Screening crystals that contain selenium for a target electronic permittivity

Which of 8 crystals that contain selenium has an electronic permittivity of 5.723? A deviation of up to 0.100 is accepted. The electronic permittivity is computed with EV93 in VASP, for one crystal after another. r2SCAN was used for an earlier relaxation of the crystal structures.

The table below gives the known band gap of each candidate. The values are taken from earlier calculations.

| candidate | band gap (eV) |
|---|---|
| GeSe2 (I-42d) | 2.02 |
| W3SeO12 (R-3) | 2.12 |
| AlAgSe2 (P3m1) | 1.39 |
| Sr2Li2SeSF2 (P4mm) | 3.89 |
| MgGa2Se4 (I-42m) | 1.78 |
| WSe3O12 (R-3) | 1.33 |
| Al2GeSe (I-42d) | 1.62 |
| Zn2SeS (Cm) | 2.42 |

Earlier results for crystals that contain selenium show that those with a larger band gap mostly have a lower electronic permittivity. This guides the choice of candidates.

1. The first calculation is for WSe3O12. The electronic permittivity is 6.981.
2. The value exceeds the target. A crystal with a larger band gap is chosen next: GeSe2, at 2.02 eV. It gives 6.375.
3. The value is too high. Zn2SeS is calculated next, because its band gap of 2.42 eV is larger. The result is 5.747.

This crystal meets the tolerance. The search among candidates is complete.